We seek the strain along [100] under uniaxial stress at which Cu2GeO4 (I4_1/amd) has a transverse strain of 0.6 %, to within 0.1 %. The answer comes from PET-OMat-S calculations run in UPET 0.3.1. Calculations are available only at -2, -1, +1 and +2 %.

At +2 %, the first calculation gives −1.2 %. The value so far is too low. It is known that a crystal that is stretched in one direction usually shrinks across it. The next run therefore uses +1 %, which gives −0.6 %. A straight line through the last two runs reaches the target at about −1.0 %. The nearest available setting is −1 %, which gives 0.6 %. This meets the target of 0.6 % within the tolerance. Three runs were needed in total.

All runs discussed so far are collected in the following table, in the order of their execution.

```
strain (%)  transverse strain (%)
2                            −1.2
1                            −0.6
−1                            0.6
```